Locating, among films that contain oxygen, a crystal of given electron affinity

Among 13 films that contain oxygen, I looked for one with an electron affinity of 6.63 eV within 0.20 eV, calculating the electron affinity with PBEsol in VASP 6.6.1 for one candidate at a time. For the geometries, I used structures relaxed beforehand with a different method, PBE.

The band gap of every candidate is known from earlier calculations and is given in the following table.

| candidate | crystal structure | film | band gap (eV) |
|---|---|---|---|
| SiO2(0001) | P3_121 | 9.2 Å | 3.580 |
| GeO2(10-11) | P3_221 | 10.5 Å | 0.916 |
| ZnWO4(010) | P2/c | 11.6 Å | 2.872 |
| Ti3Se2O4(001) | – | 7 Å, Se at the surface | 0.607 |
| AlHO2(110) | Pnma | 4.1 Å | 3.923 |
| ZrO2(100) | Pca2_1 | 13.3 Å | 3.594 |
| TeO2(010) | P2_12_12_1 | 7.7 Å | 2.970 |
| LaLuO3(11-20) | P3m1 | 5.6 Å | 2.530 |
| HfSnO4(100) | P-42_1m | 7.3 Å | 2.200 |
| SrTiO3(100) | I4/mcm | 11.1 Å | 2.460 |
| Y2O3(0001) | R-3c | 15.2 Å | 2.414 |
| MgGeO3(001) | C2/c | 10.3 Å | 2.019 |
| ScInO3(100) | C2/m | 5.8 Å | 2.567 |

For films that contain oxygen, previous results indicate that the electron affinity is mostly smaller when the band gap is larger. This guided my selection.

My first calculation was for AlHO2(110), giving 2.71 eV.

With the result too low, I selected MgGeO3(001), which has a smaller band gap of 2.019 eV. It yielded 4.65 eV.

The value falls short of the target. I therefore chose a candidate with a smaller band gap, namely GeO2(10-11) (0.916 eV), and obtained 6.70 eV.

This matches the target of 6.63 eV within the tolerance, so the search ended here after three runs.